**A search of crystals of four elements for a given minimum direct gap**

Out of 10 crystals of four elements we seek one whose minimum direct gap is 2.10 eV to within 0.10 eV, computing the minimum direct gap for one candidate at a time with PBEsol in the unnamed plane-wave code.

For each candidate, the table lists the mean nearest-neighbour distance obtained in earlier calculations.

| candidate | mean nearest-neighbour distance (Å) |
|---|---|
| LiMg6GaO8 (P4/mmm) | 2.024 |
| RbKAs2F12 (P-1) | 1.903 |
| Mg7PbTe2Se6 (Amm2) | 2.616 |
| RbSr2AsBr2 (P-6m2) | 3.210 |
| AlGa2In2As5 (I-4m2) | 2.498 |
| YV2InO8 (I-4) | 1.819 |
| SrTi2GeO6 (P4/mmm) | 2.086 |
| HfTiPb2O6 (P4mm) | 2.039 |
| HfSi2SnO8 (P3m1) | 1.732 |
| Mg2GeSnS6 (R3) | 2.446 |

A guide for the search comes from earlier results for crystals of four elements. Within this group, a larger mean nearest-neighbour distance mostly goes with a smaller minimum direct gap.

The first run is for RbSr2AsBr2 and gives 0.51 eV.

Since the value is too low, the next crystal should have a smaller mean nearest-neighbour distance. The choice is AlGa2In2As5, at 2.498 Å, and it yields 0.25 eV.

The rule of thumb fails for AlGa2In2As5, whose result moved away from the target. The mean nearest-neighbour distance is not all that counts, and further candidates are tried. Because the last result falls short of the target, RbKAs2F12 is taken next for its smaller mean nearest-neighbour distance of 1.903 Å. Its result is 5.34 eV.

From the last two points, a straight line suggests a mean nearest-neighbour distance of about 2.282 Å. Among those left, Mg2GeSnS6 is closest at 2.446 Å. Its result is 1.25 eV.

The value is too low. We move to a smaller mean nearest-neighbour distance and take SrTi2GeO6 (2.086 Å), which gives 2.15 eV.

The result matches the target of 2.10 eV within the tolerance, and this crystal is the one sought. The search ends after five runs.